This entry documents a search for the strain along [100] under uniaxial stress at which MoO3 (Cmcm) attains a mean nearest-neighbour distance of 1.7959 Å (tolerance 0.0006 Å), using r2SCAN+rVV10 in VASP 6.6.1. Results exist for the settings -2, -1, 0, +1 and +2 % only. Intermediate settings were not computed.

The search begins at 0 %, where the result is 1.7930 Å. As stretching a crystal usually moves its atoms apart, and the value obtained so far was too low, the search continued with +1 %. The result was 1.7962 Å. The search therefore ends, having required two runs in total. Between the calculated points, the value of 1.7959 Å itself corresponds to approximately +0.91 %.